Crystals that contain sulfur selected by minimum direct gap

This section identifies which of 9 crystals that contain sulfur has a minimum direct gap of 1.403 eV, within 0.030 eV. The minimum direct gap is calculated for one candidate at a time with HSE06@PBE in GPAW 26.7.0. A relaxation with rev-vdW-DF2 preceded these calculations and supplied the crystal structures. The candidates and their previously known mean atomic mass are as follows.

```
candidate         mean atomic mass (u)
Mo2SeS3 (Cm)                     61.18
WMoTe2SeS (P3m1)                107.67
Pb4TeSe2S (Cm)                  143.30
Ga4In4Se7S (Pm)                  82.69
Bi2SO2 (R3m)                     96.40
Sn2S3O12 (R-3)                   30.92
SnPbSeS (Pm)                    109.24
GeSn3S4 (Cm)                     69.62
HfPtSe3S (Pm)                   107.09
```

Earlier results for crystals that contain sulfur show that those with a higher mean atomic mass mostly have a smaller minimum direct gap. This trend guides the choice of candidates. The first candidate is WMoTe2SeS, with a minimum direct gap of 1.262 eV. Since the result is too low, HfPtSe3S is chosen next for its lower mean atomic mass (107.09 u). Its calculation yields 1.314 eV. A result below the target calls for a crystal with a lower mean atomic mass. The next candidate, Bi2SO2 (96.40 u), gives 2.005 eV. The search ended without a match. The results so far and the rule that guided the search place the wanted crystal at a mean atomic mass between 96.40 u and 107.09 u, but none of the untried candidates lies in that range. The closest result was that of HfPtSe3S, at 1.314 eV.